# Determination of the biaxial strain in the (001) plane required for a target strain normal to the plane in AlPt3 (Cu3Au type)

The strain normal to the plane of AlPt3 (Cu3Au type) was calculated with GPAW 26.7.0 at the PBEsol level for several values of the biaxial strain in the (001) plane, until a value of -1.003 % was reached within 0.200 %. The available settings are restricted to -1.6, -0.8, +0.8 and +1.6 %.

The first calculation, performed at -1.6 %, yielded 1.718 %.

The value obtained so far was too high. Since a crystal that is stretched in a plane usually gets thinner across it, the search moved to +0.8 %, which gave -0.867 %.

The deviation from the target of -1.003 % is smaller than the tolerance, and the search was stopped at this point.